At which pressure does the lattice parameter c of Si5SnC6 (P3m1) reach 15.6659 Å, within 0.0080 Å? PBE calculations in SIESTA answer this. Calculations are available only at the following settings: 0, 1.5, 3, 4.5 and 6 GPa.

A first run is made at 1.5 GPa. It gives 15.7019 Å. It is known that pressure usually shortens the lattice parameters. As the value is too high, the search moves to 3 GPa and obtains 15.6626 Å. With this value inside the tolerance, the search is complete after two runs.